### Selecting from films that contain magnesium by ionisation energy

Task: among 10 films that contain magnesium, find one whose ionisation energy is 5.1 eV, within 0.1 eV. The ionisation energy comes from r2SCAN calculations in the unnamed code, done one at a time.

The band gap of each candidate is known from earlier calculations:

```
candidate          crystal structure    film  band gap (eV)
MgCdO2(10-10)                   R-3m   5.4 Å            0.7
MgZnO2(11-20)                   R-3m   6.0 Å            1.4
MgAg2GeTe4(100)                I-42m  12.7 Å            0.5
MgZn3O4(010)                      Cm   4.9 Å            2.3
Mg2Zn2SeS3(11-20)               P3m1   9.9 Å            3.0
MgZn2P2(11-20)                 P-3m1   5.9 Å            0.9
MgZn4S5(100)                    Imm2   5.7 Å            3.1
MgBi2O6(100)                P4_2/mnm   9.7 Å            1.0
Mg2CdHgTe4(11-20)               P3m1   9.2 Å            2.0
Mg2As2O7(110)                   C2/m  10.4 Å            4.3
```

In films that contain magnesium, as earlier results show, the ionisation energy mostly rises with the band gap: a larger band gap goes with a higher ionisation energy. This guides the search.

1. First comes MgCdO2(10-10), with an ionisation energy of 4.1 eV.
2. The value lies below the target, so the next candidate needs a larger band gap. MgZnO2(11-20), with 1.4 eV, gives 5.0 eV.

That settles it: this is the crystal that was looked for.